The question for HgSnPb2 (Cm) is which pressure puts its volume per atom at 26.7 Å³, allowing 0.1 Å³ either way. We find out with PBEsol calculations in the unnamed code. Calculations were possible only at 0, 1.5, 3, 4.5 and 6 GPa.

The search begins at 0 GPa, with a result of 27.5 Å³. The value so far is too high. Since pressure lowers the volume per atom, the next setting should lie on the side that corrects this, so we try 3 GPa, which gives 26.1 Å³. From the last two runs, a linear estimate gives about 1.7 GPa. We take the nearest available setting, 1.5 GPa, and obtain 26.7 Å³. The result is within the tolerance, so the search is complete after three runs in total.